Biaxial strain in the (001) plane as a control parameter for the volume per atom of YNiC2 (Amm2)

Calculations at the PET-OMAD-S level with UPET 0.3.1 were used to find the biaxial strain in the (001) plane for which the volume per atom of YNiC2 (Amm2) equals 11.59 Å³ to within 0.02 Å³. No runs are possible at settings other than -3, -2, -1 and 0 %.

The first calculation, performed at 0 %, yielded 11.86 Å³.

The value obtained so far was too high. Since stretching a crystal usually gives it more volume, the search moved to -1 %, which gave 11.72 Å³.

A linear estimate from the previous two runs suggests -1.9 %. Accordingly, -2 % was chosen as the nearest available setting, yielding 11.58 Å³.

This is within the tolerance, and the search was therefore ended.

A complete list of the runs, given in the order of execution, is provided in the table below.

\begin{tabular}{lr}
\hline
strain (\%) & volume per atom (Å³) \\
\hline
0 & 11.86 \\
-1 & 11.72 \\
-2 & 11.58 \\
\hline
\end{tabular}